# Searching films with (110) faces for a chosen ionisation energy

Which of 12 films with (110) faces had an ionisation energy of 5.2 eV, within 0.1 eV? The ionisation energy was calculated for one candidate at a time with r2SCAN in VASP 6.6.1.

Earlier calculations had already given the band gap of each candidate, as listed below.

| candidate | crystal structure | film | band gap (eV) |
|---|---|---|---|
| BeSnAs2(110) | I-42d | 15.8 Å | 0.6 |
| AlAs(110) | zinc blende | 8.0 Å | 1.5 |
| ScN(110) | zinc blende | 5.1 Å | 1.5 |
| ZnS(110) | zinc blende | 5.7 Å | 2.9 |
| SrPbTe2(110) | – | 9 Å, Pb at the surface | 1.1 |
| Cs2SiF6(110) | Fm-3m | 12.5 Å | 7.5 |
| HfNiSn(110) | half-Heusler | 4.3 Å | 0.5 |
| BaWO4(110) | I4_1/amd | 11.3 Å | 4.7 |
| HfO2(110) | I4_1/amd | 4.2 Å | 3.4 |
| V2Zn2O7(110) | C2/m | 10.1 Å | 2.7 |
| ZrHfO4(110) | I4_1/a | 3.6 Å | 4.2 |
| ThBaTe4(110) | C2/m | 5.7 Å | 1.4 |

Earlier results for films with (110) faces showed that those with a larger band gap mostly had a higher ionisation energy, and this guided the choice.

V2Zn2O7(110) was calculated first. Its ionisation energy came to 7.9 eV. With the result too high, the next pick was HfNiSn(110), whose band gap was smaller at 0.5 eV. It gave 4.3 eV. A linear estimate from the last two results pointed to a band gap of roughly 1.1 eV. The closest candidate left was SrPbTe2(110) (1.1 eV), which gave 5.2 eV. With that result, the search had found its crystal after three runs.